## Finding the biaxial strain in its plane that gives BiSb3Te6 (single layer) a set band gap

The task: find the biaxial strain in its plane that gives BiSb3Te6 (single layer) a band gap of 0.81 eV, within 0.01 eV. We calculate with PBE+D3(BJ) in CP2K 2026.2. The runs exist for 0, +0.5, +1 and +1.5 %, and for no other settings.

The search starts at +1 %, with a result of 0.71 eV. We fall short of the target. A second run at +1.5 % shows the direction. It gives 0.66 eV. The linear estimate from the last two runs is about 0.00 %. The nearest setting we can use is 0 %. The result is 0.81 eV. This is close enough. We end the search here.

Read the table from top to bottom to follow the runs as they happened.

| strain (%) | band gap (eV) |
|---|---|
| 1 | 0.71 |
| 1.5 | 0.66 |
| 0 | 0.81 |